The aim is to identify, among 12 crystals of space group R-3m, a crystal with an elastic constant C44 within 3.00 GPa of 94.27 GPa. The elastic constant C44 is obtained with PET-OMat-S in UPET for a single candidate at a time. Earlier calculations provide the volume per atom for every candidate. These values are given in the following table.

```
candidate   volume per atom (Å³)
EuPbTe2                     35.8
Al2AsP                      17.5
PtSn3Se8                    27.2
Ca2PBr                      27.5
Co2Ni2Ru                    11.6
VMn4Cr2W                    11.9
Li2Al4NiPt                  13.4
TaNbC2                      11.3
Mn2TeS                      19.1
Cu6AsP3                     16.0
Sn2TeSe                     30.2
Sc2AlAg5                    18.3
```

The selection is guided by a trend found earlier for crystals of space group R-3m: those with a larger volume per atom tend to have a lower elastic constant C44.

Al2AsP is calculated first and gives 55.58 GPa. As the result falls short of the target, the next candidate should have a smaller volume per atom. Co2Ni2Ru, with 11.6 Å³, gives 93.53 GPa. Since this result is within the tolerance, the crystal in question is the one looked for.